W3MoSi8 (C2/m): finding the right pressure for a target lattice parameter b

Take W3MoSi8 (C2/m). Which pressure gives it a lattice parameter b of 3.1828 Å, to within 0.0020 Å? We'll find out by running PBEsol in GPAW. The choices are 0, 2, 4 and 8 GPa. Those are the only settings we can run.

The first run is at 0 GPa, and it gives 3.2026 Å.

The last value was too high. We know pressure usually shortens the lattice parameters. That tells us the side to search. 4 GPa is next, and it gives 3.1832 Å. Close enough to 3.1828 Å. We can stop.